**A screen of crystals of space group I4/mmm by elastic constant C33**

Using PET-OMat-S in UPET, we calculate the elastic constant C33 of 12 crystals of space group I4/mmm one by one until one reaches 155.10 GPa, within 10.00 GPa. Values of the mean nearest-neighbour distance for all candidates, known from earlier calculations, are given here.

| candidate | mean nearest-neighbour distance (Å) |
|---|---|
| Sr2MnS4 | 2.5262 |
| CaCu2S2 | 2.5278 |
| Cu2PbS2 | 2.5522 |
| Fe2Ni3 | 2.4377 |
| TaNb2W5 | 2.7973 |
| TaAl3 | 2.7331 |
| In5Cu2 | 2.9426 |
| BaCrSb2 | 3.0729 |
| CoCu8 | 2.5357 |
| Sc2AlN3 | 2.1000 |
| Al3Sb | 2.9001 |
| CoCu2 | 2.4884 |

Within crystals of space group I4/mmm, the elastic constant C33 has mostly been lower where the mean nearest-neighbour distance is larger, according to earlier results. This rule, limited to crystals of space group I4/mmm, steers the choice of candidates. The search starts with CoCu2, which gives 201.61 GPa. The value is too high. A larger mean nearest-neighbour distance should help, so Cu2PbS2 (2.5522 Å) is next. Its result is 99.43 GPa. A linear estimate from the last two results places the target near a mean nearest-neighbour distance of 2.5174 Å. The closest remaining candidate is Sr2MnS4, at 2.5262 Å. It gives 103.39 GPa. After three runs, the search ends without a match. The results so far and the rule that guided the search place the wanted crystal at a mean nearest-neighbour distance between 2.4884 Å and 2.5262 Å, yet none of the untried candidates falls in that range. The closest result was that of CoCu2, at 201.61 GPa.